The aim is to find, among 8 crystals that contain oxygen, one with a band gap of 6.1 eV within 0.1 eV. Candidates are calculated one at a time with r2SCAN0 in the unnamed plane-wave code. The structures used were those relaxed previously with PBEsol, a separate method. The mean atomic mass is already known for each candidate and is listed below.

| candidate | structure | mean atomic mass (u) |
|---|---|---|
| Ga2O3 | R-3c | 37 |
| LaAl2BiO6 | P4/nbm | 50 |
| BaSrHfTiO6 | P4/nmm | 55 |
| SiGeO4 | P2_1 | 27 |
| Ba2ZrTiO6 | P4/mmm | 51 |
| ZrTiSnPbO6 | R3m | 56 |
| In2O3 | R-3c | 56 |
| LaLuZr2O7 | Imma | 55 |

Within crystals that contain oxygen, earlier data show that crystals with a higher mean atomic mass mostly have a smaller band gap. This is used to direct the search. For the first candidate, In2O3, the band gap is found to be 3.8 eV. Since the result is too low, SiGeO4 is chosen next for its lower mean atomic mass of 27 u. The result is 7.5 eV. The last two results, joined by a straight line, point to a mean atomic mass near 38 u. The closest remaining candidate, Ga2O3 (37 u), gives 5.7 eV. Status: no match. Wanted mean atomic mass: between 27 u and 37 u, as inferred from the results so far and the search rule. Untried candidates in that range: none. Closest result: Ga2O3, 5.7 eV.